# The transverse strain of ZnSnP2 (I-42d) as a function of strain along [001] under uniaxial stress

I looked for the strain along [001] under uniaxial stress at which ZnSnP2 (I-42d) has a transverse strain of -1.091 %, allowing 0.100 % either way, and used SevenNet-0 in SevenNet for every run. Runs can be done at -3, -1.5, +1.5 and +3 % and at no other setting.

At -1.5 %, the first run gave 0.551 %. The value so far is too high. Since a crystal that is stretched in one direction usually shrinks across it, I moved to +1.5 %, which gave -0.542 %. A straight line through the last two runs reaches the target at about +3.0 %. The nearest setting available is +3 %, and it gave -1.078 %. The value of -1.078 % at +3 % is close enough to -1.091 %. In total I needed three runs.